Searching crystals that contain oxygen for one with the wanted mean nearest-neighbour distance

My goal was to find, among 9 crystals that contain oxygen, one whose mean nearest-neighbour distance comes to 2.0459 Å within 0.0100 Å. I ran PBEsol calculations in VASP for one candidate at a time.

I already had the mean atomic mass for all of them:

| candidate | structure | mean atomic mass (u) |
|---|---|---|
| ErYV2O8 | I-4 | 40.5 |
| TiRuPb2O6 | I4/m | 65.9 |
| ZrSiO4 | P2_1/m | 30.6 |
| Ca2FeTeO6 | Fm-3m | 36.0 |
| Zr2HfTiO8 | Imm2 | 44.7 |
| TaMnSe2O2 | Cmmm | 71.0 |
| Sr2PdO3 | Immm | 54.9 |
| LaYNb2O8 | C2 | 45.1 |
| Mg2Sn3O5 | I-4m2 | 48.5 |

The choice was guided by earlier results on crystals that contain oxygen: those with a higher mean atomic mass mostly also have a larger mean nearest-neighbour distance.

First up was TiRuPb2O6, at 2.0997 Å.

The result exceeded the target, and a candidate with a lower mean atomic mass was chosen, Sr2PdO3 at 54.9 u. This gave 2.1571 Å.

With Sr2PdO3 I ended up further from the target, which the rule of thumb didn't predict. Other factors besides mean atomic mass must matter. I kept going. To bring the value down, LaYNb2O8 is calculated (mean atomic mass 45.1 u, lower): 1.9633 Å.

Following a straight line through the last two results, the target lies at a mean atomic mass of about 49.3 u. The nearest crystal left is Mg2Sn3O5 (48.5 u), and its result was 2.0406 Å.

So this one fits, and I did not need to look further.